Aim: find which of 10 crystals of space group P-6m2 that contain carbon reaches an elastic constant C44 of 21 GPa, give or take 4 GPa. Method PET-OMAD-S, program UPET, one crystal at a time.

Earlier calculations give the following formation energy for the candidates:

| candidate | formation energy (eV/atom) |
|---|---|
| Cd3Pb3B2C2 | 1.1897 |
| TiNb4AlC2 | −0.4650 |
| ZrAlWC | −0.4072 |
| Zr4AlCdC2 | −0.6651 |
| Ti4HgPbC2 | −0.6787 |
| TiAlWC | −0.4935 |
| Ge2SnC | 0.4465 |
| HfAlWC | −0.4072 |
| Ge2PbC | 0.6645 |
| TaNb2CN2 | −1.0321 |

I go by a trend from earlier results for crystals of space group P-6m2 that contain carbon: the ones with a higher formation energy mostly have a lower elastic constant C44.

First candidate: Zr4AlCdC2. Its elastic constant C44 comes out as 44 GPa.

The result is too high. Next is HfAlWC, with a formation energy of −0.4072 eV/atom, which is higher. It gives 126 GPa.

Against the rule of thumb, HfAlWC takes me further from the target. The formation energy alone does not decide it, and I go on. Since the value is too high, I pick Cd3Pb3B2C2, whose formation energy is higher at 1.1897 eV/atom. Result: 22 GPa.

It matches 21 GPa within the tolerance, so this is the crystal I wanted.